## The biaxial strain in the (0001) plane that gives Cu6PtIr3 (P-6m2) a chosen strain normal to the plane

We seek the biaxial strain in the (0001) plane for which the strain normal to the plane of Cu6PtIr3 (P-6m2) equals -1.53 % within 0.20 %. The calculations are done with PET-OMAD-S using UPET 0.3.1. Calculations could be carried out at -2.4, -1.2, +1.2 and +2.4 % and at no other settings.

The first run, at +2.4 %, gives -1.86 %. The value obtained so far is too low. Since a crystal that is stretched in a plane usually gets thinner across it, the search moves to -1.2 %. This run gives 0.91 %. The results at -1.2 % and +2.4 % bracket the target. So +1.2 %, which lies in between, is tried next. The result is -0.93 %. Neither +1.2 % nor +2.4 % gives a result within the tolerance. Their results lie on opposite sides of the target of -1.53 %. The closest value is -1.86 %, from +2.4 %. Linear interpolation between them gives approximately +2.0 %.